I searched 14 crystals that contain magnesium for an effective electron mass of 0.531 mₑ, with a tolerance of 0.010 mₑ, calculating one candidate at a time with PBE in GPAW.

Here is the band gap for each candidate, taken from earlier calculations:

```
candidate	band gap (eV)
Mg4Te3Se (P3m1)	1.98
MgSnO3 (R32)	2.23
MgZn5Cd2S8 (P3m1)	1.60
Mg3Se2S (Imm2)	2.65
Mg4NbInO8 (I-4)	2.70
RbNa3Mg4F12 (Im-3m)	6.19
MgS (P3m1)	3.38
MgZnBeTe3 (P3m1)	1.74
Mg2Zn2Ge3SnO12 (R3)	2.41
MgZnSiO4 (Imma)	2.99
Mg2ZnCdS4 (P3m1)	1.91
MgZn5O6 (Cm)	1.08
Mg4SiGe2SnN8 (P1)	2.44
CaMgNF (I-4m2)	0.81
```

Earlier results for crystals that contain magnesium suggest that the effective electron mass is mostly larger when the band gap is larger. That guided my choice.

1. I began with MgZn5Cd2S8. Its effective electron mass comes out at 0.170 mₑ.
2. To bring the value up, RbNa3Mg4F12 is chosen for its larger band gap (6.19 eV). Result: 0.537 mₑ.

This crystal is the one I was searching for.